# Selecting from crystals of three elements by volume per atom

The task is to find, among 12 crystals of three elements, a crystal whose volume per atom is 13.679 Å³, to within 0.800 Å³. Each candidate is calculated in turn with r2SCAN+rVV10 in the unnamed code.

For each candidate we already know the mean atomic mass, as the following table shows.

```
candidate          mean atomic mass (u)
TiNiGe (P-62m)                    59.73
YGaP2 (P3m1)                      55.14
Ti2AlMo (Heusler)                 54.67
ZrMo3N4 (P-6m2)                   54.39
Bi4Te3S3 (R3m)                   131.49
NiRuGe2 (P2_1)                    76.26
MgZnO2 (Pmn2_1)                   30.42
Hf3TiS8 (P-3m1)                   69.98
SrCo3O4 (Pm-3m)                   41.05
Ni2CuSn (Pmmm)                    74.91
Zn4Se3S (Pm-3m)                   66.31
Bi3SbTe6 (Pm)                    151.43
```

Among crystals of three elements, earlier results show a general pattern: where the mean atomic mass is higher, the volume per atom is mostly larger as well. This helps guide the search.

Our first choice is Zn4Se3S, and its volume per atom turns out to be 17.921 Å³. This is above the target. A lower mean atomic mass should help. SrCo3O4 has a mean atomic mass of 41.05 u, and its result is 11.345 Å³. Joining the last two results with a straight line points to a mean atomic mass near 50.02 u. The closest remaining candidate is ZrMo3N4, at 54.39 u, which yields 10.452 Å³. Here the result for ZrMo3N4 went the wrong way, against what the rule of thumb suggests. The mean atomic mass is therefore not all that counts. We continue with the search. As the value falls short of the target, a crystal with a higher mean atomic mass is chosen next. This is TiNiGe, at 59.73 u, and the result is 13.584 Å³. So the answer is TiNiGe, with a value of 13.584 Å³. The search needed four runs.